## The strain normal to the plane of MoN (P6_3/mmc) as a function of the biaxial strain in the (0001) plane

The question is at which biaxial strain in the (0001) plane the strain normal to the plane of MoN (P6_3/mmc) reaches 0.885 %, to within 0.100 %. Calculations with UPET 0.3.1 at the PET-OMAD-S level are used to answer it. Calculations are, however, available only at -1.6, -0.8, +0.8 and +1.6 %, so the answer must be drawn from these settings alone.

We begin at +0.8 %, which gives -0.541 %. It is known that a crystal that is stretched in a plane usually gets thinner across it. As the result obtained so far is too low, the search moves accordingly to -1.6 %, where the value is 1.135 %. The results at -1.6 % and +0.8 % fall on either side of the target. A run at the intermediate setting -0.8 % gives 0.560 %. Thus no available setting reproduces the target of 0.885 % to within the tolerance. It lies between the values obtained for the adjacent settings -1.6 % and -0.8 %. The closer is -1.6 %, with 1.135 %, and interpolating in a straight line between the two gives about -1.25 %.